We search 8 crystals of space group C2 that contain tin for a shear modulus of 33.76 GPa within 3.00 GPa. The shear modulus of each candidate is calculated separately with GFN1-xTB in tblite. Previous calculations give the volume per atom of all candidates. They are shown in the following table.

| candidate | volume per atom (Å³) |
|---|---|
| Si3Ge5Sn2C10 | 12.2 |
| Si2Ge5Sn2Pb | 26.4 |
| SiGe4Sn | 22.4 |
| Si2Ge3Sn6Pb | 29.4 |
| Si5Ge6Sn | 23.7 |
| Si4Ge6SnPb | 25.2 |
| SiGe7Sn2C10 | 12.4 |
| Si5SnC6 | 11.5 |

For crystals of space group C2 that contain tin, earlier results link the volume per atom to the shear modulus. Those with a larger volume per atom mostly have a lower shear modulus. The search makes use of this trend.

The search starts with Si2Ge5Sn2Pb, which gives 27.14 GPa. Since the value is too low, Si4Ge6SnPb is taken next for its smaller volume per atom of 25.2 Å³. The result is 28.84 GPa. The last two results, joined by a straight line, point to a volume per atom of about 21.7 Å³. SiGe4Sn is nearest among those left (22.4 Å³) and gives 32.29 GPa. The crystal therefore meets the target. No further candidates were examined.